Search among crystals of space group P4/mmm that contain fluorine for a target minimum direct gap

Sought: a crystal among 10 crystals of space group P4/mmm that contain fluorine whose minimum direct gap is 5.662 eV, within 0.200 eV. The minimum direct gap is obtained with PBEsol in VASP, for one candidate at a time. Listed below, for each candidate, is the volume per atom as obtained in earlier calculations.

```
candidate  volume per atom (Å³)
Rb2CaZnF6                  15.8
Na2CaZnF6                  14.9
CsRbMg2F6                  13.9
CaMgF4                     11.6
RbKMg2F6                   13.0
LaH2F                      24.3
SrAlS2F                    17.5
K2NaBiF6                   18.7
SrCdF4                     14.5
Na2ClF                     17.9
```

The choice was guided by earlier results for crystals of space group P4/mmm that contain fluorine, in which the minimum direct gap is mostly smaller where the volume per atom is larger.

For the first candidate, Na2ClF, a value of 5.173 eV is found. With the result too low, Rb2CaZnF6 is taken next, as its volume per atom of 15.8 Å³ is smaller. It gives 5.733 eV. The target of 5.662 eV is matched within the tolerance by this crystal, and the search was closed after two runs.